### Searching crystals that contain indium for a crystal with a wanted band gap

Which of 11 crystals that contain indium has a band gap of 3.13 eV, within 0.09 eV? We calculate the band gap one candidate at a time with WC in GPAW 26.7.0. Structural relaxation was done separately, with r2SCAN.

The candidates and their known mean atomic mass are as follows.

```
candidate  structure  mean atomic mass (u)
MgHfIn2O6      P-3m1                    53
InPO4         P3_121                    35
In3As2P           C2                    88
InTlSe2       I4/mcm                   119
AlGaIn2O6         Cm                    42
In2Ni3Sb2       C2/m                    93
InTlS2        I4/mcm                    96
Al2InP3         Imm2                    44
AlInO3          C2/m                    38
ScIn3N4           Pm                    56
InCuAg2         Pmm2                    99
```

For crystals that contain indium, earlier results suggest that the band gap is mostly smaller where the mean atomic mass is higher, and the search follows this trend.

Starting with AlInO3, we obtain a band gap of 2.14 eV. The result is below the target. Next is InPO4, with a lower mean atomic mass of 35 u, giving 3.19 eV. This crystal is the one we were looking for, and the search ends here after two runs.